# Search for a target formation energy among crystals that contain tin

Which of 13 crystals that contain tin has a formation energy of −2.098 eV/atom, within 0.090 eV/atom? Candidates are calculated one at a time with MACE-MPA-0 in MACE.

For each candidate, the volume per atom is already known from earlier calculations and is shown in the table.

```
candidate       structure  volume per atom (Å³)
Si3GeSn2             Imm2                25.391
YMn6Si2Ge2Sn2      P6/mmm                15.391
ZrHfSiSnO8           Pmmm                11.739
AgAuSn8              C222                26.322
HfSn3O8             P-4m2                11.602
FeRu2Sn           Heusler                15.195
Mg3Sn3Se2S4          P2/m                23.354
NiSn            NiAs type                17.662
Si2Ge3SnPbC          Pmm2                22.188
SiSn             wurtzite                27.373
ZnSnAsP        I2_12_12_1                24.683
NaTiSnBiO6             R3                12.700
EuSnN2               P3m1                17.939
```

Earlier results for crystals that contain tin show that those with a larger volume per atom mostly have a higher formation energy. This was used to guide the choice.

The first candidate is EuSnN2, with a formation energy of −0.277 eV/atom. Since the value is too high, the next candidate should have a smaller volume per atom. HfSn3O8 (11.602 Å³) is chosen and gives −2.161 eV/atom. This is the crystal being searched for, and the search ends after two runs.